Finding the thickness of a film with (100) faces that gives LiC (Immm) a chosen electron affinity

Our goal is an electron affinity of 2.806 eV for LiC (Immm), within 0.010 eV, and the setting we can change is the thickness of a film with (100) faces. We find it by running optB88-vdW calculations in SIESTA. The atomic positions and cell shapes come from an earlier relaxation with r2SCAN. We cannot choose any setting we like here. The only ones we can run are 5.4, 7.3, 9.1 and 10.9 Å.

The search starts at 9.1 Å, where the result is 2.717 eV. We are too low so far. A single run does not show which way to go, so a second run at 7.3 Å is needed. It gives 2.592 eV.

The value got worse, which means we went in the wrong direction. We next run at 10.9 Å, on the opposite side, and get 2.805 eV. This is close enough to the target of 2.806 eV, so the search ends after three runs.

For reference, here are all the runs from this example, listed in the order they were made.

| thickness (Å) | electron affinity (eV) |
|---|---|
| 9.1 | 2.717 |
| 7.3 | 2.592 |
| 10.9 | 2.805 |